## Identification of a crystal with a specified formation energy among crystals that contain platinum

Which of 10 crystals that contain platinum has a formation energy of -0.5122 eV/atom, within 0.0300 eV/atom? Candidates were calculated one at a time using rev-vdW-DF2 in Quantum ESPRESSO. The mean atomic mass was known for each candidate in advance:

| candidate | structure | mean atomic mass (u) |
|---|---|---|
| Pt3ReSe7S | P3m1 | 113.03 |
| Pt3Se5S | P3m1 | 112.46 |
| ZrPtSe2S2 | P3m1 | 84.73 |
| PtSnP2Se6 | C2 | 84.96 |
| PtMoSnS6 | P3m1 | 66.90 |
| Pt4Te6SeS | P3m1 | 138.08 |
| TaPt3Se7S | P3m1 | 112.59 |
| HfPtTe2Se2 | P2/m | 131.12 |
| PtReSe4 | P2/m | 116.20 |
| ZrPtTe2S2 | Pm | 100.94 |

Earlier results for crystals that contain platinum showed that those with a higher mean atomic mass mostly had a higher formation energy. This trend was used to choose the next candidate.

Run one was done for PtReSe4 and gave -0.1412 eV/atom.

With the result too high, the search moved to a lower mean atomic mass: PtSnP2Se6 (84.96 u), which gave -0.1449 eV/atom.

To bring the value down, a lower mean atomic mass was needed. PtMoSnS6, at 66.90 u, was calculated and returned -0.5129 eV/atom.

This crystal satisfied the criterion, and the search was closed.